The target is a strain normal to the plane of -0.81 % for SiSn (C2/c), to within 0.09 %. The setting varied is biaxial strain in the (001) plane, and each run uses PBE in Quantum ESPRESSO. Of all possible settings, only -1, -0.5, +0.5 and +1 % are covered by calculations.

At -0.5 %, the starting point, the result is 0.43 %. It is known that a crystal that is stretched in a plane usually gets thinner across it. With the current value too high, the next run uses +0.5 % and yields -0.43 %.

On a straight line through the previous two results the target falls at about +0.94 %. Running at +1 %, the nearest setting, gives -0.86 %. Here the result is close enough to -0.81 % to fall within the tolerance, which ends the search.